Locating a prescribed minimum direct gap among crystals of space group C2

Among 15 crystals of space group C2, a crystal is sought whose minimum direct gap lies within 0.10 eV of 0.69 eV. The minimum direct gap is obtained candidate by candidate from PBE calculations in Quantum ESPRESSO.

The table below gives the known mean atomic mass for every candidate.

| candidate | mean atomic mass (u) |
|---|---|
| Na4SiCO6 | 19 |
| SiGe3O8 | 31 |
| K6TaNbSe16 | 74 |
| Si3CO8 | 19 |
| Mg3Zn5O8 | 33 |
| Zr3Hf3Ti2O16 | 48 |
| LaYTa2O8 | 60 |
| Ga4N3F3 | 38 |
| RbLiBi2O4 | 72 |
| SrZrAl6O12 | 27 |
| RbKBi2O4 | 76 |
| Si3SnO8 | 28 |
| In2CdTe2Se2 | 108 |
| LuYTa2O8 | 63 |
| RbNaBi2O4 | 74 |

Within crystals of space group C2, earlier results suggest that the minimum direct gap is mostly smaller where the mean atomic mass is higher. The candidates are chosen with this in mind.

The search started from RbKBi2O4, for which the calculated minimum direct gap is 2.05 eV.

Since the value exceeds the target, the next candidate was chosen with a higher mean atomic mass. This is In2CdTe2Se2, at 108 u, and the result was 0.71 eV.

This crystal meets the requirement, and the search is accordingly closed.